Using r2SCAN in VASP 6.6.1, I calculate the Fermi velocity of 13 crystals that contain tungsten one at a time until one gives 6.86 ×10⁵ m/s within 0.20 ×10⁵ m/s. The crystal structures had been relaxed with PBEsol before these calculations. Below, the candidates are listed with their known mean atomic mass.

| candidate | structure | mean atomic mass (u) |
|---|---|---|
| NbW2Mo | Cmm2 | 139 |
| HfWCN | P3m1 | 97 |
| ReW3 | R-3m | 184 |
| Zn2FeW | P4/mmm | 93 |
| HfWN2 | P4/mmm | 98 |
| AlW2 | Fmmm | 132 |
| CrWN2 | R-3m | 66 |
| Al2CoW | P4/mmm | 74 |
| TiWSi2 | R-3m | 72 |
| WAs2 | I4/mmm | 111 |
| TiWC2 | Pmm2 | 64 |
| VWC2 | Pmm2 | 65 |
| W3Mo | Immm | 162 |

My choice was guided by earlier results for crystals that contain tungsten. In these, a higher mean atomic mass mostly comes with a higher Fermi velocity.

1. HfWCN comes first, and its Fermi velocity is 3.69 ×10⁵ m/s.
2. The result is too low. I move to a higher mean atomic mass and try ReW3 (184 u), which gives 6.95 ×10⁵ m/s.

With this result, the search is complete. This is the crystal I was after.